Our task is to find, among 11 crystals that contain carbon, a crystal with a Young's modulus of 328.17 GPa, within 10.00 GPa. Each candidate gets its own SevenNet-0 calculation in SevenNet.

The table below collects the formation energy of each candidate, as earlier calculations give it.

| candidate | formation energy (eV/atom) |
|---|---|
| Mn6InSnC2 (P4/mmm) | -0.046 |
| ZrTa5Si3C3 (Cm) | -0.550 |
| Hf2TiCN2 (P-3m1) | -1.540 |
| Mn2FeSnC (P4/mmm) | -0.055 |
| Nb3VC4 (Pm-3m) | -0.426 |
| SnC2O6 (C2) | -1.105 |
| NbVCN (P3m1) | -0.551 |
| TiMoC (I-4m2) | -0.637 |
| Si5Sn2C (Cmm2) | 0.312 |
| Hf6C5N (P-3m1) | -1.157 |
| Si3PbC4 (R3m) | 0.878 |

Earlier results for crystals that contain carbon show that those with a higher formation energy mostly have a lower Young's modulus. We use that to pick which candidate to try. We try Si5Sn2C first and find 81.20 GPa. Since we're below the target, we try Hf2TiCN2, with its lower formation energy of -1.540 eV/atom. It gives 337.98 GPa. Here we find it: this is the crystal we are after.